The goal is a density of 4.287 g/cm³ for AlN (rock salt), give or take 0.008 g/cm³. The question is what biaxial strain in the (001) plane gets there. We use PET-MAD-S 1.6+D3(BJ) calculations in UPET to find out. Runs were possible at a fixed set of settings only. These were -3, -2, -1 and 0 %.

We start at 0 %. The result is 4.189 g/cm³. The current value is too low. Here the physics helps, since stretching a crystal usually lowers its density. The next setting is therefore −1 %. It gives 4.241 g/cm³.

A straight line through the last two runs hits the target at about −1.9 %. The nearest available setting is −2 %. It gives 4.292 g/cm³. The target is reached, and the search ends after three runs.